Tuning the volume per atom of SiS2 (CdI2 type) by strain along [11-20] under uniaxial stress

At which strain along [11-20] under uniaxial stress does SiS2 (CdI2 type) reach a volume per atom of 18.219 Å³, within 0.010 Å³? We answer this with HSE06+D3 calculations in VASP 6.6.1. Runs can only be done at -1, -0.5, 0, +0.5 and +1 %.

We start at 0 % and obtain 18.281 Å³. Next comes −1 %, chosen because stretching a crystal usually gives it more volume and the value so far is too high. This run gives 18.156 Å³. Linearly, the last two runs point to about −0.50 %. Running at −0.5 %, the nearest available, yields 18.217 Å³. That is close enough to the target of 18.219 Å³, and the search stops here.